We wish to know the biaxial strain in the (001) plane at which the density of VRuO4 (Cmmm) comes to 5.875 g/cm³, give or take 0.010 g/cm³. Calculations with PBE, carried out in Quantum ESPRESSO, will settle the question. Only the settings -1, 0, +1 and +2 % can be computed. Intermediate values are not available.

The opening run is made at 0 %, and it returns 5.843 g/cm³.

Our value is too low at this stage. Since stretching a crystal usually lowers its density, the next setting to try is -1 %, and it gives 5.898 g/cm³.

Between -1 % and 0 % there are no further settings, and although their results straddle 5.875 g/cm³, neither is close enough. We report -1 % as the closest, at 5.898 g/cm³. Drawing a straight line between the two results, the target would be met at about -0.6 %.